The question is which biaxial strain in the (0001) plane brings the effective hole mass of SiC (R3m) to 0.618 mₑ, within 0.001 mₑ. Calculations with AM05 in VASP answer it. All crystal structures come from an earlier relaxation with r2SCAN. The available settings are -1, -0.5, 0, +0.5 and +1 %. No others can be run.

First setting: 0 %. Result: 0.620 mₑ. The result lies above the target. With one point, the trend is unknown. The next run, at −1 %, gives 0.728 mₑ. Wrong direction. The next setting, +1 %, lies on the other side. It yields 0.614 mₑ. One result is above the target, the other below: at 0 % and +1 %. The next run, at +0.5 %, lies between them. It yields 0.617 mₑ. This meets the target of 0.618 mₑ within the tolerance. The search stops after four runs. By interpolation, the setting for exactly 0.618 mₑ is about +0.333 %.